Search among films that contain sodium for a crystal with the wanted electron affinity

We are looking for a crystal with an electron affinity of 3.2 eV, give or take 0.1 eV, among 13 films that contain sodium. Each candidate is calculated in turn with PBEsol, using SIESTA 5.4.2.

The table below gives the band gap of every candidate, taken from earlier calculations.

| candidate | crystal structure | film | band gap (eV) |
|---|---|---|---|
| Na2HCl(11-20) | R-3m | 7.4 Å | 3.642 |
| NaHO(010) | P2_1/m | 6.8 Å | 2.982 |
| NaScTeS(11-20) | R3m | 6.0 Å | 0.907 |
| Na2ClF(110) | P4/mmm | 10.6 Å | 5.245 |
| Cs2NaScI6(110) | Fm-3m | 8.4 Å | 2.419 |
| NaBr(001) | rock salt | 14.8 Å | 4.381 |
| NaTaO3(001) | Pnma | 5.5 Å | 3.463 |
| NaCuSe(100) | P4/nmm | 10.1 Å | 0.209 |
| KNaPtC2(11-20) | – | 10 Å, Na at the surface | 0.317 |
| Na2Se3(110) | Cmc2_1 | 17.3 Å | 0.705 |
| NaInI2(010) | – | 12 Å, Na at the surface | 1.399 |
| NaIO4(001) | I4_1/a | 11.7 Å | 1.576 |
| NaCl(001) | rock salt | 8.4 Å | 5.285 |

As a guide: in earlier results for films that contain sodium, a larger band gap usually came with a smaller electron affinity.

We begin with Na2Se3(110). Its electron affinity is calculated as 4.0 eV.

Above target, hence a candidate with a larger band gap: NaIO4(001), with 1.576 eV, giving 6.3 eV.

NaIO4(001) went the wrong way, contrary to the rule of thumb. Clearly band gap does not settle the matter on its own, and we carry on. Since that is too high, Na2ClF(110) is run next for its larger band gap (5.245 eV). It gives 1.4 eV.

On a straight line through the last two results, the target would lie at a band gap of roughly 3.897 eV. Among the remaining candidates Na2HCl(11-20) comes closest, with 3.642 eV. It gives 0.9 eV.

Against expectation, Na2HCl(11-20) lands further from the target. Band gap is evidently not the only factor, and the search continues. As the result is below the target, the next candidate should have a smaller band gap. Cs2NaScI6(110), at 2.419 eV, comes out at 3.1 eV.

This is the crystal we were looking for, so the search stops here.